The biaxial strain in the (100) plane at which Nb2AsP (Imm2) reaches a desired volume per atom

At which biaxial strain in the (100) plane does the volume per atom of Nb2AsP (Imm2) reach 16.526 Å³, within 0.030 Å³? Calculations with PBEsol in VASP answer this. We can compute the crystal only at -1, 0, +1 and +2 %.

The first run, at -1 %, gives 16.145 Å³. So far the result is too low, and physics points the way: stretching a crystal usually gives it more volume. The search therefore tries 0 % and obtains 16.332 Å³. Drawing a straight line through the two latest points puts the target near +1.0 %. At +1 %, the nearest setting we can use, the value is 16.521 Å³. This result lies close enough to the target of 16.526 Å³, and the search ends after three runs.

For reference, the table gathers all of these runs in the order they happened.

```
strain (%)  volume per atom (Å³)
-1                        16.145
0                         16.332
1                         16.521
```